Finding a wanted density of states near the Fermi level among crystals that contain nickel

The search covers 12 crystals that contain nickel for a density of states near the Fermi level of 0.38 states/eV per atom, within 0.03 states/eV per atom. Each candidate is run separately with PBEsol in SIESTA. The structures were relaxed beforehand with r2SCAN, a different method. The table gives the known mean atomic mass for every candidate.

| candidate | structure | mean atomic mass (u) |
|---|---|---|
| Al2CoNi | P4/mmm | 43 |
| TiNiSiGe | Pmn2_1 | 52 |
| NiRuMo | C2/m | 85 |
| NiPdSi2 | P2_1 | 55 |
| NiRuSi4 | R-3m | 45 |
| Ni2Ge | P-62m | 63 |
| InNi2Au | F-43m | 107 |
| Ni4PtGe | P-6m2 | 84 |
| HfCoNiSi2 | I-4m2 | 70 |
| Al9Ni | P-6m2 | 30 |
| Sc2NiO4 | I4/mmm | 30 |
| Y2NiO4 | I4/mmm | 43 |

For crystals that contain nickel, earlier results suggest that the density of states near the Fermi level is mostly higher where the mean atomic mass is higher, so the choice follows the mean atomic mass.

1. Starting with Ni4PtGe, the calculated density of states near the Fermi level is 1.42 states/eV per atom.
2. The result is too high. Next comes Al9Ni, whose mean atomic mass is lower (30 u). It gives 0.39 states/eV per atom.

With this result the search has found its crystal, after two runs.